Which of 13 films with (110) faces has an ionisation energy of 5.57 eV, within 0.08 eV? We calculate the ionisation energy with PBE in GPAW, one candidate at a time.

The mean nearest-neighbour distance of each candidate is known from earlier calculations and is listed in the table below.

<table>
<tr><th>candidate</th><th>crystal structure</th><th>film</th><th>mean nearest-neighbour distance (Å)</th></tr>
<tr><td>LiCl(110)</td><td>rock salt</td><td>14.6 Å</td><td>2.4614</td></tr>
<tr><td>KCl(110)</td><td>rock salt</td><td>9.0 Å</td><td>3.0786</td></tr>
<tr><td>CsKCl2(110)</td><td>–</td><td>9 Å, Cs at the surface</td><td>3.1670</td></tr>
<tr><td>CdO(110)</td><td>zinc blende</td><td>3.6 Å</td><td>2.0931</td></tr>
<tr><td>AlSb(110)</td><td>zinc blende</td><td>4.4 Å</td><td>2.6360</td></tr>
<tr><td>GaSb(110)</td><td>zinc blende</td><td>8.8 Å</td><td>2.6763</td></tr>
<tr><td>CdHgS2(110)</td><td>Pmn2_1</td><td>14.6 Å</td><td>2.5217</td></tr>
<tr><td>Na2ClF(110)</td><td>P4/mmm</td><td>13.3 Å</td><td>2.5030</td></tr>
<tr><td>BeSe(110)</td><td>zinc blende</td><td>20.1 Å</td><td>2.2235</td></tr>
<tr><td>HfSiO4(110)</td><td>I4_1/amd</td><td>4.7 Å</td><td>1.7453</td></tr>
<tr><td>ZnSe(110)</td><td>zinc blende</td><td>12.2 Å</td><td>2.4408</td></tr>
<tr><td>NaLiSe(110)</td><td>–</td><td>10 Å, Li at the surface</td><td>2.7384</td></tr>
<tr><td>Li2BrCl(110)</td><td>P4/mmm</td><td>16.0 Å</td><td>2.5751</td></tr>
</table>

We can use a trend from earlier results for films with (110) faces: those with a larger mean nearest-neighbour distance mostly show a lower ionisation energy.

Na2ClF(110) is the first candidate. Its result is 6.70 eV. This is too high, so we move to a crystal with a larger mean nearest-neighbour distance: KCl(110), with 3.0786 Å. It gives 5.84 eV. The value is too high. CsKCl2(110), whose mean nearest-neighbour distance is larger at 3.1670 Å, comes next and gives 4.97 eV. After three runs, we stop the search without having found the crystal we were looking for. The rule we followed, together with the values obtained so far, places the wanted mean nearest-neighbour distance between 3.0786 Å and 3.1670 Å. No candidate left on the list lies in that interval. The nearest value we obtained was 5.84 eV, for KCl(110).